This search looks for the biaxial strain in the (001) plane at which BaAl4 (I4/mmm) reaches a volume per atom of 23.03 Å³, within 0.05 Å³. I ran the calculations with PBEsol+D3 in GPAW. In this setup, runs are possible only at -1.5, -0.75, 0, +0.75 and +1.5 %.

I started at 0 % and obtained 22.56 Å³.

So far the result is too low. It is known that stretching a crystal usually gives it more volume. On that basis I continued with +1.5 %, which gave 23.02 Å³.

The result lies within the tolerance of the target, so no further runs are needed.